Selecting from crystals of space group Fm-3m that contain oxygen by bulk modulus

The question is which of 15 crystals of space group Fm-3m that contain oxygen has a bulk modulus of 219.36 GPa, within 3.00 GPa. The bulk modulus is calculated for one candidate at a time with PBEsol in VASP.

Earlier calculations provide the mean nearest-neighbour distance for every candidate. These values are given in the following table.

| candidate | mean nearest-neighbour distance (Å) |
|---|---|
| Sr2VAlO6 | 2.0426 |
| K2TaNbO6 | 2.1584 |
| NaCeTi2O6 | 2.0819 |
| Ba2ZrPbO6 | 2.2667 |
| Na2TaNbO6 | 2.1350 |
| K2TaSbO6 | 2.1520 |
| Ba2TaAsO6 | 2.1900 |
| SrMgTi2O6 | 2.0851 |
| Rb2TaNbO6 | 2.1798 |
| Ca6SiSnO2 | 2.5575 |
| Rb2NbBiO6 | 2.1871 |
| Ba2ScNbO6 | 2.1838 |
| K2TaPO6 | 1.9495 |
| CsLaTa2O6 | 2.1988 |
| BaCaSn2O6 | 2.2071 |

In earlier results for crystals of space group Fm-3m that contain oxygen, the mean nearest-neighbour distances and bulk moduli mostly move in opposite directions: a larger mean nearest-neighbour distance goes with a lower bulk modulus. The search draws on this. For NaCeTi2O6, the first candidate, the result is 196.01 GPa. This is below the target, so a crystal with a smaller mean nearest-neighbour distance is taken next. The choice is Sr2VAlO6, whose mean nearest-neighbour distance is 2.0426 Å, and it gives 185.53 GPa. Against the expected tendency, Sr2VAlO6 takes the result further from the target. The mean nearest-neighbour distance evidently does not determine the outcome alone, and the search goes on. Since the value falls short of the target, the next candidate should have a smaller mean nearest-neighbour distance. The calculation for K2TaPO6, whose mean nearest-neighbour distance is 1.9495 Å, gives 220.28 GPa. The crystal thus meets the target of 219.36 GPa, and the search concludes.